# Target density of K2HN (R3m): determination of the share of K replaced by Ag

The share of K replaced by Ag is sought at which K2HN (R3m) has a density of 3.97 g/cm³ within 0.30 g/cm³. Each run is a PBE calculation in the unnamed code. The accessible settings are limited to 0, 25, 50, 75 and 100 %.

A first run at 100 % yields 6.94 g/cm³.

The first run used an extreme setting and gave a value that is too high, which leaves settings on one side only. The next is 50 %, giving 3.88 g/cm³.

The target 3.97 g/cm³ is met within the tolerance, which ends the search after two runs.

Exactly 3.97 g/cm³ lies at about 51.5 %, by interpolation between runs.